Biaxial strain in the (11-20) plane as a control on the band gap of Si2GeC3 (P6_3mc)

We search for the biaxial strain in the (11-20) plane that brings the band gap of Si2GeC3 (P6_3mc) to 1.815 eV within 0.020 eV, using PBE in GPAW. Runs are available at -2.4, -1.6, -0.8 and 0 % and at no other setting.

At 0 %, the first calculation yields 1.922 eV. With the first run at an end setting already too high, the search continues in the one direction left open. It tries −1.6 % and obtains 1.704 eV. Drawing a straight line through the last two results places the target near −0.79 %. We take −0.8 %, the nearest setting we can use, and obtain 1.821 eV. This falls inside the tolerance, and no further run is needed.